## Choice of the share of Ni replaced by Pt for a given transverse speed of sound of YNiSb (half-Heusler)

This section finds the share of Ni replaced by Pt that gives YNiSb (half-Heusler) a transverse speed of sound of 2.05 km/s. The tolerance is 0.01 km/s. SevenNet-l3i5 calculations in SevenNet are used. The choice of setting is limited to 0, 25, 50, 75 and 100 %.

The first run, at 50 %, gives 2.07 km/s.
This lies above the target. A second setting, 0 %, is tried to find the direction. The result is 2.23 km/s.
We reverse direction and run at 100 %. The result is 2.01 km/s.
A linear estimate from the last two runs puts the target near 82 %. We run at 75 %, the closest setting, and get 2.05 km/s.
This is within the tolerance, so the search ends.

The following table gives every run in sequence.

```
share replaced (%)  transverse speed of sound (km/s)
50                                              2.07
0                                               2.23
100                                             2.01
75                                              2.05
```